This search looks for the biaxial strain in the (001) plane that gives Sr3ZrHf2O9 (P4/mmm) a volume per atom of 13.727 Å³, within 0.060 Å³. Each run is a calculation with PBEsol in VASP 6.6.1. The calculations could be run only at -3, -1.5, 0, +1.5 and +3 %.

The search begins at 0 %, which gives 13.869 Å³. So far the value is too high. Physics tells us that stretching a crystal usually gives it more volume. That points the search toward -3 %. The run there gives 13.229 Å³. The target is caught between -3 % and 0 %. So we run at -1.5 %, inside that range. It yields 13.544 Å³. The two neighbouring settings -1.5 % and 0 % enclose the target of 13.727 Å³. Yet neither result lands within the tolerance. There is no setting in between to try. The best available is 0 %, at 13.869 Å³. A linear estimate places the target near -0.7 %.

For reference, the following table collects each run from the text in its original order.

| strain (%) | volume per atom (Å³) |
|---|---|
| 0 | 13.869 |
| -3 | 13.229 |
| -1.5 | 13.544 |